Finding the pressure that gives Ba2FePbO6 (Fm-3m) a chosen density

For Ba2FePbO6 (Fm-3m), the question is at which pressure the density reaches 8.07 g/cm³, within 0.03 g/cm³. Calculations with PBEsol+U in VASP 6.6.1 answer it one run at a time. It helps to keep in mind that the calculations cover just 0, 3, 6, 9 and 12 GPa, and nothing beyond these settings.

Starting at 0 GPa, the calculation returns 7.62 g/cm³. It is known that pressure raises the density. Because the result obtained so far is too low, the next run uses 3 GPa, and it yields 7.78 g/cm³.

A linear estimate from the last two runs puts the target near 8.4 GPa. The nearest setting we can use is 9 GPa, and it yields 8.07 g/cm³. With this, the target of 8.07 g/cm³ is met within the tolerance, and no further runs are needed.